For WTeSe (P-6m2), I searched for the biaxial strain in the (0001) plane that sets its band gap to 0.62 eV, within 0.02 eV, using PBE+D3(BJ) in GPAW 26.7.0. I could only run the calculations at 0, +1, +2 and +3 %, so the answer has to come from those settings.

My first run, at 0 %, gives 0.74 eV. At the edge of the available range, the first setting gives a value above the target. The search is thus restricted to one side. Setting +1 % is tried next and yields 0.63 eV. Since this is within the tolerance, there was no need for another run.